## Screening band gaps of crystals with the fluorite structure

Goal: find, among 9 crystals with the fluorite structure, a crystal whose band gap is 2.9 eV within 0.1 eV. Calculations use PBE in the unnamed code, one candidate at a time.

Shortest interatomic distances for each candidate, from earlier calculations:

| candidate | shortest distance (Å) |
|---|---|
| TaGe2 | 2.72 |
| HfO2 | 2.21 |
| TeO2 | 2.33 |
| ZrO2 | 2.21 |
| BeBr2 | 2.81 |
| ZrS2 | 2.71 |
| ZrSe2 | 2.86 |
| MoS2 | 2.58 |
| CdF2 | 2.37 |

For crystals with the fluorite structure, past results show a larger shortest interatomic distance usually together with a smaller band gap. Candidates are picked accordingly.

BeBr2 is calculated first and gives 0.2 eV. Since this falls short, a candidate with a smaller shortest interatomic distance is chosen: CdF2 (2.37 Å), which returns 2.9 eV. Found it. This crystal meets the tolerance after two runs.